Search over the share of S replaced by Se for a target band gap of SiS2 (CdI2 type)

The question was at which share of S replaced by Se SiS2 (CdI2 type) would have a band gap of 0.32 eV, to within 0.02 eV. Calculations with LDA in VASP 6.6.1 were used to answer it. Runs were possible only at the settings 0, 25, 50, 87.5 and 100 %, so the calculations were limited to these values.

The search began at 25 %, with a result of 0.84 eV. The value was above the target. Since one run could not show the direction, a second run was made at 87.5 %, which gave 0.28 eV.

Since the target fell between the values at 25 % and 87.5 %, I chose 50 %, which lies between them. This gave 0.39 eV. Although the target of 0.32 eV fell between the results of 50 % and 87.5 %, neither of these neighbouring settings came within the tolerance, so the search found no setting. The nearest result was 0.28 eV, obtained with 87.5 %. Linear interpolation placed the target at roughly 74 %.